This section follows a search through 12 crystals of space group I-4 that contain phosphorus for an effective hole mass of 0.31 mₑ, with a tolerance of 0.06 mₑ, where each candidate was calculated in turn with PBEsol in VASP 6.6.1.

For each candidate, the band gap is already known from previous calculations and is shown below.

```
candidate	band gap (eV)
Na2SbPN4	2.269
Ga4InP5	1.507
AlPS4	2.151
Be2SiSnP4	0.767
LiZnPO4	4.185
In5AsP4	0.371
LiZnPS4	2.578
Al2Ga5InP8	1.493
In5SbP4	0.320
Ca2SiSnP4	1.169
LiZnPSe4	1.568
Al5SbP4	1.272
```

Since earlier results for crystals of space group I-4 that contain phosphorus mostly pair a larger band gap with a larger effective hole mass, candidates were chosen with this in mind.

LiZnPO4 is taken first, and its effective hole mass comes to 2.72 mₑ. The value is too high, which points to a crystal with a smaller band gap, and Be2SiSnP4, whose band gap is 0.767 eV, yields 0.26 mₑ. This crystal meets the target within the tolerance and ends the search.